Finding the share of Zn replaced by Mg at which Zn (hcp) reaches a target density

In this protocol the share of Zn replaced by Mg is varied until the density of Zn (hcp), calculated with PET-OMat-S in UPET, matches 6.270 g/cm³ within 0.400 g/cm³. The setup permits computations at 0, 33.3, 83.3 and 100 %, and no further settings are included in the series.

We begin at 0 %, where the calculation yields 7.207 g/cm³. With the first run placed at the outermost setting and its result above the target, every remaining candidate lies on one side. The next step is 33.3 %, and it gives 5.061 g/cm³. Between the neighbouring settings 0 % and 33.3 % the result passes the target of 6.270 g/cm³, but neither lies within the tolerance, so no setting is found. The nearest is 0 %, which gives 7.207 g/cm³. A linear interpolation between the two results reaches the target at roughly 15 %.